The question here is which of 14 crystals of four elements has a maximum zone-centre phonon frequency without LO shift of 749 cm⁻¹, within 20 cm⁻¹. The maximum zone-centre phonon frequency without LO shift is calculated one candidate at a time with MACE-MPA-0 in MACE. For each candidate, the mean nearest-neighbour distance has been calculated before, and the values are given in the table below.

```
candidate   structure  mean nearest-neighbour distance (Å)
BaZrCuO4         I4mm                               2.1169
NiPtIr2Si4         Pm                               2.3926
CoNi2AuGe4         Pm                               2.3921
EuSnSO2        P4/mmm                               2.3270
Ag2GePbTe4       Ama2                               2.7385
ScTaPb2Se6      Fm-3m                               2.7505
ZrHfNbN3         Imm2                               2.2393
Ba2HfRuO6      P4/mmm                               2.2197
AlGa2BN4         P3m1                               1.7878
Hf2TiC2N         P3m1                               2.2360
Pd6SiGeSn         P-6                               2.5354
Hf2Ti2TaN5       Imm2                               2.1928
FeNi9PdPt        P4mm                               2.5266
LaMgAlO4         Aem2                               1.9201
```

For crystals of four elements, previous calculations suggest that a larger mean nearest-neighbour distance usually goes together with a smaller value of the maximum zone-centre phonon frequency without LO shift. The search made use of this trend.

The first candidate is Ag2GePbTe4, and its maximum zone-centre phonon frequency without LO shift comes out as 197 cm⁻¹.

This is too low, so the next candidate has a smaller mean nearest-neighbour distance: BaZrCuO4, with 2.1169 Å. It gives 583 cm⁻¹.

The last two results give a straight line. The target lies at a mean nearest-neighbour distance of about 1.8496 Å. Of the candidates left, AlGa2BN4 is closest (1.7878 Å). It gives 1028 cm⁻¹.

A linear estimate points to a mean nearest-neighbour distance of about 1.9941 Å. Among the remaining crystals, LaMgAlO4 is closest (1.9201 Å). For it, 754 cm⁻¹ is found.

With this value inside the tolerance, this crystal is the one that was looked for.